**Picking out one of the sheets that contain bromine by its density of states near the Fermi level**

The question is which of 8 sheets that contain bromine has a density of states near the Fermi level of 1.67 states/eV per atom, within 0.04 states/eV per atom. We calculate the density of states near the Fermi level with PBEsol in Quantum ESPRESSO, one candidate at a time. The table below lists the mean nearest-neighbour distance for every candidate, taken from earlier calculations.

```
candidate  mean nearest-neighbour distance (Å)
CoPtBr4                                 2.4985
VFeBr6                                  2.4892
WBrN                                    2.2336
CoPdBr4                                 2.5263
NiSBr                                   2.2736
TiPBr                                   2.4670
TiBrO                                   2.1875
CoBr2                                   2.5289
```

We can lean on what is known for sheets that contain bromine. There, those with a larger mean nearest-neighbour distance have mostly shown a higher density of states near the Fermi level, and this guides the choice. The first candidate is VFeBr6, which gives 1.49 states/eV per atom. The value is below the target, so we move to CoPdBr4, with its larger mean nearest-neighbour distance of 2.5263 Å. It gives 1.41 states/eV per atom. Against what the rule of thumb suggests, CoPdBr4 takes us further from the target, which shows the mean nearest-neighbour distance isn't the whole story. We're under the target, so the next candidate should have a larger mean nearest-neighbour distance. CoBr2 has 2.5289 Å, and it comes out at 1.69 states/eV per atom. Since the result is within the tolerance of the target value, this is the crystal we wanted.